Strain along the line at right angles to a shortest lattice vector under uniaxial stress as a control on the electron affinity of MoTe4Br (single layer)

For MoTe4Br (single layer), the goal is an electron affinity of 3.85 eV within 0.01 eV, and the strain along the line at right angles to a shortest lattice vector under uniaxial stress that gives it is sought through PBE calculations in SIESTA. Relaxation of the crystal structures had been done beforehand with PBEsol. The available settings were limited to -1, 0, +1 and +2 %.

With the setting at +2 %, the first result is 3.72 eV.

A value below the target came from the very first run, which used an extreme setting. Only the settings on the opposite side are left, and 0 % is tried next, giving 3.82 eV.

The last two runs, joined by a straight line, point to about -0.6 %. The run is made at -1 %, the nearest available setting, with a result of 3.85 eV.

With this value inside the tolerance, the search stops after three runs.